At what biaxial strain in the (010) plane does the in-plane stress of PbZrO3 (Amm2) reach −2.36 GPa, within 0.20 GPa? Calculations with PBEsol in VASP answer this. The choice of setting is limited to -1, -0.5, +0.5 and +1 %.

Starting at +1 % gives a value of 2.10 GPa. The value so far is too high. It is known that more stretching needs more tensile stress. The next setting is therefore +0.5 %. It gives 1.07 GPa. A straight line through the last two runs reaches the target at about −1.17 %. The nearest available setting is −1 %. It gives −2.25 GPa. That is within the allowed distance from −2.36 GPa. The search is complete.